# The band gap of crystals that contain phosphorus: a targeted screening

Among 11 crystals that contain phosphorus, we seek one whose band gap equals 2.2 eV within 0.1 eV, evaluating the candidates one after another with B3LYP in Quantum ESPRESSO. The calculations start from structures that had already been relaxed with PBEsol.

For each candidate, the mean atomic mass is already available, as shown in the following table.

| candidate | structure | mean atomic mass (u) |
|---|---|---|
| BP | zinc blende | 21 |
| CdHgPBr | Pmm2 | 106 |
| Li8PH2N | I-4 | 9 |
| B2PN | R3m | 17 |
| LiZnP | half-Heusler | 34 |
| Rb4ZnP2 | R-3m | 67 |
| B4PN3 | P-43m | 15 |
| K4ZnP2 | R-3m | 41 |
| Rb2K2ZnP2 | R3m | 54 |
| LiCdP | half-Heusler | 50 |
| LiMgP | half-Heusler | 21 |

Among crystals that contain phosphorus, a higher mean atomic mass has mostly gone with a smaller band gap in earlier results, which helped direct the search.

Starting with LiCdP, the calculated band gap is 1.8 eV. To raise the result, we choose a crystal with a lower mean atomic mass, LiZnP at 34 u, which gives 2.5 eV. Following a linear estimate of about 41 u for the mean atomic mass, we choose K4ZnP2, the closest remaining candidate at 41 u, and obtain 2.1 eV. Since this result lies within the tolerance, the crystal is the one sought, and no further candidates were needed.